To find the biaxial strain in the (001) plane that brings the volume per atom of LiBiI4 (Imma) to 40.409 Å³, within a tolerance of 0.040 Å³, a sequence of PBE calculations was run with VASP. Because runs can be performed only at -1, -0.5, 0, +0.5 and +1 %, the discussion that follows is confined to these settings.

At 0 %, the initial calculation yields 40.844 Å³.
The result so far was too high, and since stretching a crystal usually gives it more volume, the next run used -0.5 %, which gave 40.633 Å³.
The last two results, joined by a straight line, point to a setting of about -1.03 %. The nearest one, -1 %, gives 40.417 Å³.
This lies within the tolerance, and the search ended there.